To find which of 10 films that contain silicon reaches a work function of 5.10 eV within 0.07 eV, the work function is calculated for one candidate after another with r2SCAN in the unnamed plane-wave code. The table lists the mean nearest-neighbour distance of every candidate, taken from earlier calculations.

| candidate | crystal structure | film | mean nearest-neighbour distance (Å) |
|---|---|---|---|
| Ir3Si2C(100) | – | 8 Å, C at the surface | 2.19 |
| TaSi2(11-20) | P6_222 | 4.0 Å | 2.52 |
| Cu2SiTe3(100) | Imm2 | 6.3 Å | 2.50 |
| Si6GeC(11-20) | R3m | 9.2 Å | 2.17 |
| Ti2MoSi6(001) | C222 | 12.9 Å | 2.54 |
| NiSi(001) | Pnma | 11.3 Å | 2.26 |
| CaSiGe(11-20) | R3m | 7.8 Å | 2.58 |
| ZrTaIr2Si2(100) | Pmn2_1 | 3.9 Å | 2.48 |
| BaPdSiGe2(100) | I4mm | 4.5 Å | 2.65 |
| SiSn2Pb(010) | P2_1/m | 4.4 Å | 2.77 |

For films that contain silicon, previous results link a larger mean nearest-neighbour distance to a smaller work function in most cases, which informs the next choice. The search starts with TaSi2(11-20), which gives 4.62 eV. Since the value is below the target, a candidate with a smaller mean nearest-neighbour distance follows: ZrTaIr2Si2(100), at 2.48 Å. Result: 4.09 eV. ZrTaIr2Si2(100) does not follow the rule of thumb: its result moved away from the target. Other factors besides mean nearest-neighbour distance play a part. To bring the value up, Si6GeC(11-20) is taken next, with a smaller mean nearest-neighbour distance of 2.17 Å. It gives 5.05 eV. This crystal meets the criterion, so no further candidates are checked.